### Target transverse speed of sound in crystals of space group P6_3/mmc: a candidate search

Among 8 crystals of space group P6_3/mmc, one with a transverse speed of sound of 5.01 km/s (within 0.10 km/s) is sought. Candidates are calculated one after the other with PET-OMAD-S in UPET. For each candidate, the mean atomic mass is already available:

```
candidate  mean atomic mass (u)
TiBeSi                    28.32
LiMgSn                    49.98
Ag3Pt                    129.67
BaAgBi                   151.39
MoN2                      41.32
ZrBeSi                    42.77
KHgAs                    104.87
GaInSe3                   84.29
```

For crystals of space group P6_3/mmc, earlier results show that a higher mean atomic mass mostly goes with a lower transverse speed of sound. This was used to guide the choice. The search begins with LiMgSn. Its transverse speed of sound comes out as 2.06 km/s. This is too low, so a crystal with a lower mean atomic mass is taken next: MoN2, with a mean atomic mass of 41.32 u. It gives 5.02 km/s. The result lies within tolerance, so this is the crystal being searched for.